Calculations with MACE-MPA-0 in MACE 0.3.16 are used to locate the strain along [010] under uniaxial stress at which the transverse strain of MgSnO2 (P2_1/m) reaches -0.131 % to within 0.010 %. Runs are limited to -1, -0.5, +0.5 and +1 %, and no intermediate settings are available.

A first calculation is made at -0.5 % and gives 0.063 %. Physically, a crystal that is stretched in one direction usually shrinks across it. As the value so far is too high, the next run was made with +1 %, which yields -0.134 %. This agrees with the target of -0.131 % within the tolerance, and the search ends after two runs. Between the runs, the value -0.131 % itself would correspond to roughly +0.977 %.